Suppose a Fermi velocity of 10.0 ×10⁵ m/s is required, within 0.2 ×10⁵ m/s. Which of 8 crystals with the Heusler structure that contain tin provides it? We calculate candidates one at a time, using the unnamed code with r2SCAN+rVV10. For every candidate, the mean atomic mass is known in advance:

| candidate | mean atomic mass (u) |
|---|---|
| MnNi2Sn | 72.76 |
| NiCu2Sn | 76.12 |
| NiPd2Sn | 97.56 |
| MnAg2Sn | 97.35 |
| AuPd2Sn | 132.13 |
| LiPd2Sn | 84.62 |
| MnRh2Sn | 94.87 |
| AgPd2Sn | 109.86 |

To guide the choice, we use a trend from earlier results for crystals with the Heusler structure that contain tin: those with a higher mean atomic mass mostly have a higher Fermi velocity. We begin with LiPd2Sn and obtain 9.3 ×10⁵ m/s. As the value falls short of the target, the next candidate should have a higher mean atomic mass. This is MnAg2Sn, at 97.35 u, which gives 9.0 ×10⁵ m/s. Against the rule of thumb, the result for MnAg2Sn moved away from the target, so mean atomic mass is not all that counts. The search continues. To bring the value up, the next candidate has a higher mean atomic mass: NiPd2Sn (97.56 u). It returns 6.3 ×10⁵ m/s. Contrary to expectation, NiPd2Sn takes us further from the target, a sign that mean atomic mass is not all that counts. We continue searching. As the value falls short of the target, the next candidate should have a higher mean atomic mass. This is AuPd2Sn, at 132.13 u, which gives 10.2 ×10⁵ m/s. This is the crystal we were looking for, so the search ends.